Which of these 9 crystals of two elements has a maximum zone-centre phonon frequency without LO shift of 220.7 cm⁻¹, give or take 30.0 cm⁻¹? One candidate at a time, r2SCAN calculations in the unnamed plane-wave code answer that. For each candidate, the volume per atom is available from earlier calculations:

```
candidate            volume per atom (Å³)
HgS (R3m)                          26.059
InSb (wurtzite)                    35.230
Cu2C (antifluorite)                10.020
GeC (P6_3mc)                       11.904
ZnTe (zinc blende)                 28.563
SiO2 (C222_1)                      14.882
GeO2 (rutile)                       9.305
NbMo (CsCl type)                   16.678
MgF2 (rutile)                      10.846
```

To pick the next candidate, it helps that earlier results for crystals of two elements show the maximum zone-centre phonon frequency without LO shift mostly falling as the volume per atom rises: a larger volume per atom tends to mean a lower maximum zone-centre phonon frequency without LO shift.

For GeO2, the first candidate, the calculation gives 855.1 cm⁻¹. With the last result too high, HgS follows (volume per atom 26.059 Å³, which is larger), and it gives 278.8 cm⁻¹. Drawing a straight line through the last two points, the target sits near a volume per atom of 27.748 Å³. The closest remaining candidate is ZnTe at 28.563 Å³, which gives 176.1 cm⁻¹. So the search ends without a match. Going by the results so far and the rule that guided the search, the crystal we want should have a volume per atom between 26.059 Å³ and 28.563 Å³, but none of the untried candidates lies in that window. The closest I got was ZnTe, at 176.1 cm⁻¹.